We need the thickness of a film with (100) faces that brings the mean nearest-neighbour distance of Ta8Pd (I4/mmm) to 2.699 Å, within 0.004 Å. Runs are made with PBEsol in the unnamed plane-wave code. The calculations cover 4.8, 9.6, 14.4 and 19.3 Å. No other settings are available.

Start at 14.4 Å. Result: 2.779 Å. Above target. We try 9.6 Å to learn which way to move. It gives 2.752 Å. The step was too small. Going further, to 4.8 Å, gives 2.698 Å. The result is close enough to 2.699 Å. The search ends here, after three runs.

For reference, each run is listed below in sequence.

```
thickness (Å)  mean nearest-neighbour distance (Å)
14.4                                         2.779
9.6                                          2.752
4.8                                          2.698
```